Selection from crystals of space group P3m1 by bulk modulus

It was to be found which of 10 crystals of space group P3m1 reaches a bulk modulus of 41.9 GPa, within 3.0 GPa. For this, the candidates were calculated one at a time with PBEsol, using SIESTA 5.4.2.

Listed below is the mean nearest-neighbour distance of each candidate, taken from earlier calculations.

| candidate | mean nearest-neighbour distance (Å) |
|---|---|
| In3SbAsP | 2.637 |
| ZnHg2S3 | 2.423 |
| MgSnPbS3 | 2.787 |
| Ga3SbAsP | 2.454 |
| Al3SbAsP | 2.461 |
| AlCuAg | 2.609 |
| Hg2SeS | 2.585 |
| Cd8TeSe7 | 2.662 |
| MgCdTe2 | 2.807 |
| YGaN2 | 2.032 |

The candidates were chosen with the help of earlier results for crystals of space group P3m1, in which a larger mean nearest-neighbour distance mostly goes together with a lower bulk modulus.

First, Hg2SeS was calculated, with a result of 57.3 GPa.

To bring the result down, Cd8TeSe7 was taken next, as its mean nearest-neighbour distance of 2.662 Å is larger. It gave 50.5 GPa.

By a linear estimate through the last two results, the target lies at a mean nearest-neighbour distance of about 2.759 Å. Among the remaining candidates, MgSnPbS3 is closest, at 2.787 Å, and gave 65.0 GPa.

For MgSnPbS3, the result went the wrong way, which shows that the mean nearest-neighbour distance does not decide everything. The search was continued from there. To bring the result down, MgCdTe2 was taken next, as its mean nearest-neighbour distance of 2.807 Å is larger. It gave 40.3 GPa.

The target of 41.9 GPa is met within the tolerance, so this crystal is the one that was sought.